Which of the crystals that contain germanium has the wanted band gap?

Here the question was which of 10 crystals that contain germanium reaches a band gap of 1.48 eV, to within 0.10 eV. The candidates were done one after another with WC in GPAW. The crystal structures themselves had been relaxed beforehand with a different method, PBE. Before starting, we already had the mean atomic mass for all candidates, given in the following table.

| candidate | structure | mean atomic mass (u) |
|---|---|---|
| SiGeC14 | Imm2 | 16.80 |
| Ge2Sb2Te4S | Cm | 103.47 |
| GeSn3C6 | Cm | 50.08 |
| ZrSi2GeO8 | P2/m | 29.00 |
| SiGeO4 | Pmn2_1 | 27.45 |
| GeSn3O8 | Cmmm | 46.40 |
| MoSiGe | I4mm | 65.55 |
| Si2GeO6 | C2/c | 24.98 |
| Pt2SiGe | Pmn2_1 | 122.72 |
| Pt2Ge3 | P-3m1 | 121.61 |

Earlier results for crystals that contain germanium show that those with a higher mean atomic mass mostly have a smaller band gap. That gives a sensible way to choose which candidate to try.

The search begins with Pt2Ge3. Its band gap is 0.00 eV.

That is too low, so the next candidate should have a lower mean atomic mass: MoSiGe, with a mean atomic mass of 65.55 u. It gives 0.00 eV.

The result is below the target. I therefore moved to a crystal with a lower mean atomic mass, namely SiGeC14 (16.80 u), which gives 1.47 eV.

That is close enough to 1.48 eV, so the search stops with this crystal.